Selecting, from crystals that contain iron, a crystal of given net spin moment per atom

Among 10 crystals that contain iron, one with a net spin moment per atom of 0.8 μB within 0.1 μB is sought. Candidates are calculated one after the other with revPBE using VASP. The crystal structures used in these calculations had previously been relaxed with PBE. Earlier calculations provide the density of states near the Fermi level for every candidate. These values are collected below.

```
candidate          DOS within 0.2 eV of the Fermi level (states/eV per atom)
Fe2NiPdB2 (Fmm2)                                                       0.684
FeCuTeO (P3m1)                                                         0.736
Fe2CoCu (Pmmm)                                                         0.882
Cr2FeSe2S2 (C2/m)                                                      0.543
Fe2CoNiB2 (Fmm2)                                                       0.900
FeMoSbP (Pm)                                                           0.751
FeSi (P6/mmm)                                                          0.692
FeSi (C2/m)                                                            0.621
FeMoPbP (Pm)                                                           0.533
FeCuSeO (P3m1)                                                         0.639
```

As earlier results for crystals that contain iron show, those with a higher density of states near the Fermi level mostly have a larger net spin moment per atom as well, and this relationship informs the order in which candidates are examined.

As the first candidate, Fe2CoCu is calculated, yielding a net spin moment per atom of 1.7 μB.

The result is above the target, which points to a crystal with a lower density of states near the Fermi level. For FeSi (C2/m), with a density of states near the Fermi level of 0.621 states/eV per atom, the value obtained is 0.6 μB.

Linear estimation from the two latest results indicates a density of states near the Fermi level of about 0.668 states/eV per atom. Of those remaining, Fe2NiPdB2 (0.684 states/eV per atom) is the nearest, and it gives 0.7 μB.

With this result, the crystal sought has been found, the target of 0.8 μB having been met after three runs.